### Finding a crystal with a target mean nearest-neighbour distance among crystals that contain sulfur

Which of 13 crystals that contain sulfur has a mean nearest-neighbour distance of 1.56 Å, within 0.04 Å? We answer this by calculating the mean nearest-neighbour distance with PBEsol in VASP, one candidate after the other.

The following table gives the known mean atomic mass of each candidate.

```
candidate    structure  mean atomic mass (u)
Pb2Se3S           Fmm2                 113.9
In2CuSbS2        I-4m2                  79.8
ZnHg2SeS2         Imm2                 101.6
SrLaNi2S6        Fm-3m                  53.6
Mg2Cd2Te3S        Pmm2                  86.0
ZnNiS4          P2_1/c                  42.1
Mg2ZnHgS4           Pm                  55.4
CuSO4             Cmcm                  26.6
Mg3Zn3Se2S4         R3                  46.3
InPSe2S2            C2                  61.3
ZrS          NiAs type                  61.6
CuSbS2O8            Pm                  31.5
TaVS5              P-1                  56.0
```

Earlier results for crystals that contain sulfur show that those with a higher mean atomic mass mostly have a larger mean nearest-neighbour distance. This guides which candidate to try next.

We start with Mg2Cd2Te3S, which gives 2.64 Å. Too high, so we choose a lower mean atomic mass. The next candidate is CuSbS2O8 (31.5 u), which gives 1.58 Å. That settles it after two runs: this crystal is the one we were looking for.